Picking one of the crystals of three elements by its formation energy

Out of 9 crystals of three elements, we wanted the one whose formation energy is -0.250 eV/atom, give or take 0.020 eV/atom. Each candidate was calculated in turn with LDA, using ABINIT.

What we did know from the start is the mean atomic mass of each crystal:

```
candidate              mean atomic mass (u)
InNiBi (half-Heusler)                   127
TaNbRu2 (P4/mmm)                        119
Al2NiCu (R3m)                            44
AlInP2 (R3m)                             51
Al2AsP (R3m)                             40
HfTa2C3 (I4/mmm)                         96
InIrP (half-Heusler)                    113
MgAgSb (half-Heusler)                    85
MgNiBi (half-Heusler)                    97
```

Earlier results for crystals of three elements show that those with a higher mean atomic mass mostly have a higher formation energy. That gives a sensible way to choose which candidate to try. Starting with HfTa2C3, the calculated formation energy is -0.852 eV/atom. Too low, so the next choice is a crystal whose mean atomic mass is higher. That is InNiBi, at 127 u, and it comes out at -0.059 eV/atom. A straight line through the last two results puts the target at a mean atomic mass of about 120 u. Of the crystals left, TaNbRu2 comes nearest (119 u), and it gives -0.263 eV/atom. That is close enough to -0.250 eV/atom, so the search stops with this crystal.